Pressure and the volume per atom of Ge2TeSe (P4/mmm): locating a target value

Exercise: at which pressure does the volume per atom of Ge2TeSe (P4/mmm) reach 24.080 Å³, within 0.040 Å³? We answer this with calculations using r2SCAN in VASP 6.6.1. Only the following settings can be computed: 0, 0.5, 1, 1.5 and 2 GPa.

The first run is at 1.5 GPa. It gives 23.862 Å³.

We have a value that is too low. It is known that pressure lowers the volume per atom. This points to 1 GPa as the next setting. That run gives 24.056 Å³.

At 1 GPa we get 24.056 Å³. This is close enough to 24.080 Å³. In total we made two runs.